Among sheets that contain oxygen, one crystal with the wanted ionisation energy

Among 15 sheets that contain oxygen, the search is for a crystal with an ionisation energy of 6.409 eV, allowing 0.100 eV. Each candidate's ionisation energy is computed in turn with rev-vdW-DF2 in VASP.

The following table gives the mean nearest-neighbour distance for every candidate, taken from earlier calculations.

```
candidate	form	mean nearest-neighbour distance (Å)
Hg2MoO4	2 layers	1.917
HfSnO3	2 layers	2.102
AgPb4ClO4	single layer	2.314
MgSnO2	2 layers	2.068
WO2	turned 180°, O over a hollow	2.051
AgBiCl2O	single layer	2.434
V2NiO6	2 layers	1.729
NiCl2O8	single layer	1.512
MoSnO5	single layer	1.876
Hg4TeSO8	single layer	1.824
PdSeO3	single layer	1.800
GeSiO3	2 layers	1.827
WBr2O2	2 layers	2.086
SnSO4	2 layers	1.611
AgNO2	single layer	1.475
```

Previous results for sheets that contain oxygen reveal that the mean nearest-neighbour distance and the ionisation energy tend to move in opposite directions, those with a larger mean nearest-neighbour distance mostly having a lower ionisation energy. This helps to narrow the search.

1. The first candidate is MgSnO2, whose ionisation energy comes out as 5.103 eV.
2. The last result lies below the target, which points to a crystal with a smaller mean nearest-neighbour distance. V2NiO6, at 1.729 Å, produces 6.491 eV.

This is the crystal the search was meant to find, and it took two runs to reach it.